### Selecting from films with (010) faces that contain arsenic by work function

The target is a work function of 4.697 eV within 0.010 eV. Candidates are 10 films with (010) faces that contain arsenic, calculated successively with PBE in VASP.

The mean nearest-neighbour distance of each candidate is known from earlier calculations, as listed below.

\begin{tabular}{lrrr}
\hline
candidate & crystal structure & film & mean nearest-neighbour distance (Å) \\
\hline
InAs(010) & rock salt & 6.1 Å & 2.8212 \\
RuAs4(010) & P2\_1/c & 7.6 Å & 2.4401 \\
As2Te2S(010) & C2/m & 5.8 Å & 2.4563 \\
Al2InBi2As(010) & Cm & 6.7 Å & 2.6229 \\
Nb2AsP(010) & Cm & 5.1 Å & 2.4867 \\
GaInSbAs(010) & Pmm2 & 19.8 Å & 2.6445 \\
CoNiAs2(010) & Pnnm & 12.5 Å & 2.3495 \\
K2CuAs(010) & Cmcm & 11.4 Å & 2.7965 \\
Ta2AsP(010) & Imm2 & 8.6 Å & 2.5345 \\
GaIn2Sb2As(010) & Imm2 & 6.7 Å & 2.7066 \\
\hline
\end{tabular}

Earlier results for films with (010) faces that contain arsenic show that a larger mean nearest-neighbour distance mostly goes with a smaller work function, which guides the choice.

For GaInSbAs(010), the first candidate, the work function is 4.442 eV. This is too low, so a crystal with a smaller mean nearest-neighbour distance follows: Al2InBi2As(010) (2.6229 Å), giving 4.517 eV. Since the value lies below the target, we turn to Ta2AsP(010), whose mean nearest-neighbour distance is smaller at 2.5345 Å. It gives 4.694 eV. This crystal is the one sought, and the search ends.